We want the pressure at which Mg2Ge (antifluorite) has a linear thermal expansion coefficient at 300 K of 14.5 ×10⁻⁶/K, to within 0.2 ×10⁻⁶/K. To find it we run PBE in VASP at several settings. Only 0, 1.5, 3 and 4.5 GPa are available as settings for a run.

We start at 0 GPa and get 16.2 ×10⁻⁶/K.

The first run sat at one end of the available range and came out too high, so only settings on one side remain. The next run uses 3 GPa and gives 12.9 ×10⁻⁶/K.

Drawing a straight line through the last two points puts the target near 1.5 GPa. So we go to 1.5 GPa, which gives 14.4 ×10⁻⁶/K.

That is within the tolerance, so the search ends here.

The table below collects every run mentioned so far, kept in the order it was carried out.

| pressure (GPa) | linear thermal expansion at 300 K (×10⁻⁶/K) |
|---|---|
| 0 | 16.2 |
| 3 | 12.9 |
| 1.5 | 14.4 |